Which of 15 crystals of three elements has a density of 4.0 g/cm³, within 0.2 g/cm³? We calculated the density one candidate at a time with PW91 in SIESTA. We already had the mean atomic mass of each candidate, listed here.

| candidate | structure | mean atomic mass (u) |
|---|---|---|
| SrMoO3 | cubic perovskite | 46 |
| TaMoN2 | P-6 | 76 |
| ZnHgS2 | P3m1 | 83 |
| YVO4 | I4_1/amd | 34 |
| Ba2TiO4 | I4/mmm | 55 |
| InCoO3 | P6_3/mmc | 44 |
| Al3NiCu | P3m1 | 41 |
| TiTa3Si4 | Fmmm | 88 |
| Zr2HfN3 | I4/mmm | 67 |
| Sc2PCl3 | P4/mmm | 38 |
| SrZn2As2 | P-3m1 | 74 |
| MnFeNi2 | Pmmm | 57 |
| CdSnS2 | P4/mmm | 74 |
| Sr3GaN3 | P6_3/m | 54 |
| Zn3CdO4 | P3m1 | 47 |

Earlier results for crystals of three elements show that those with a higher mean atomic mass mostly have a higher density, which guides the choice among these candidates.

We started with SrMoO3, which gives 6.0 g/cm³.

Since the result is too high, we chose YVO4, whose mean atomic mass is lower at 34 u, and obtained 4.1 g/cm³.

YVO4 meets the target with 4.1 g/cm³, after two runs in total.